## A crystal with a chosen density among crystals that contain bismuth

Among 8 crystals that contain bismuth, one with a density of 5.604 g/cm³ is sought. The tolerance is 0.200 g/cm³. Candidates are calculated one after the other with PBE in GPAW. Each candidate's mean atomic mass is given in the following table.

\begin{tabular}{lrr}
\hline
candidate & structure & mean atomic mass (u) \\
\hline
Sr2ZnBi2 & Ibam & 132 \\
Hg3Bi2 & Pn-3m & 204 \\
Ga6BiSbAs4 & Pmn2\_1 & 87 \\
TaNb3Bi4 & Pmm2 & 162 \\
CuBiTeSe & Pmc2\_1 & 120 \\
Ga2In2BiAs3 & P3m1 & 100 \\
InBi & zinc blende & 162 \\
Al4Bi2SbP & P3m1 & 85 \\
\hline
\end{tabular}

Earlier results for crystals that contain bismuth show a trend. Those with a higher mean atomic mass mostly have a higher density. This guides the choice. The rule applies only to crystals that contain bismuth.

First candidate: Sr2ZnBi2. The calculation gives 6.369 g/cm³.

That is too high. The next candidate has a lower mean atomic mass. It is CuBiTeSe, with a mean atomic mass of 120 u. It gives 6.784 g/cm³.

The value for CuBiTeSe lies further off than before. Other things besides the mean atomic mass matter. The search proceeds. To lower the value, a candidate with a lower mean atomic mass was selected. Ga2In2BiAs3, with 100 u, gave 5.757 g/cm³.

The match is found. The search ends here, after three runs.